## Tuning the density of AlGa3In2As6 (Cm) by share of As replaced by Sb

Using r2SCAN in VASP, we search for the share of As replaced by Sb that gives AlGa3In2As6 (Cm) a density of 5.351 g/cm³, within 0.008 g/cm³. The settings available for the runs were 0, 33.3, 50, 83.3 and 100 %, and no others.

Our first run is at 50 %, and it comes out at 5.298 g/cm³. The value is below the target. With only one run we cannot tell which direction helps, so we try 0 % as well, which gives 5.159 g/cm³. A straight line through the last two runs reaches the target at about 69 %. The nearest available setting is 83.3 %, which gives 5.324 g/cm³. A linear estimate from the last two runs puts the target near 97 %, so we run at 100 %, the closest setting available, and get 5.345 g/cm³. The result is within the tolerance, so the search is complete after four runs in total.